**A chosen mean nearest-neighbour distance for Ca2Sc2As2C (P-6m2), reached by varying the strain along [0001] under uniaxial stress**

The target for Ca2Sc2As2C (P-6m2) is a mean nearest-neighbour distance of 2.6184 Å, within 0.0010 Å. The setting to find is the strain along [0001] under uniaxial stress, and PBE calculations in CP2K 2026.2 are used for it. Calculations can be done at 0, +1.2, +2.4 and +3.6 % and at no other setting.

A first run at 0 % comes out at 2.6035 Å.

The value so far is too low. Since stretching a crystal usually moves its atoms apart, the next setting to try is +2.4 %. It gives 2.6188 Å.

Good enough. The search is finished.